## Matching a desired ionisation energy within films that contain germanium

We search 11 films that contain germanium for an ionisation energy of 6.78 eV within 0.10 eV. The ionisation energy of each candidate is calculated separately with TPSS in VASP 6.6.1. The geometries used here come from an earlier relaxation with PBEsol. Previous calculations give the band gap of all candidates. They are shown in the following table.

| candidate | crystal structure | film | band gap (eV) |
|---|---|---|---|
| GeSnO4(100) | Cmmm | 12.9 Å | 0.92 |
| Ge2TeS(010) | Cm | 8.0 Å | 0.82 |
| Si3Ge2(110) | C2/m | 7.7 Å, H-capped | 1.54 |
| TiGeO4(001) | P2_1/c | 9.8 Å | 2.17 |
| GeSnTeSe(110) | P4mm | 5.9 Å | 0.89 |
| GeSe2(010) | Fdd2 | 15.7 Å | 1.52 |
| SiGeO4(100) | P2_1 | 4.4 Å | 4.32 |
| SiGe3(10-10) | P6_3mc | 13.7 Å, H-capped | 0.69 |
| Y2HfGeO7(010) | Cm | 13.9 Å | 3.95 |
| Ge4SnTe4Se(11-20) | R3m | 6.3 Å | 0.44 |
| GeSe(11-20) | R3m | 15.7 Å | 0.60 |

The choice of candidates is guided by earlier results for films that contain germanium. In these, the ionisation energy is mostly higher when the band gap is larger.

The first candidate is Ge4SnTe4Se(11-20), with an ionisation energy of 4.68 eV.

Since the value is too low, TiGeO4(001) is taken next for its larger band gap of 2.17 eV. The result is 6.82 eV.

This crystal is the one that was sought. Its value matches the target of 6.78 eV within the tolerance.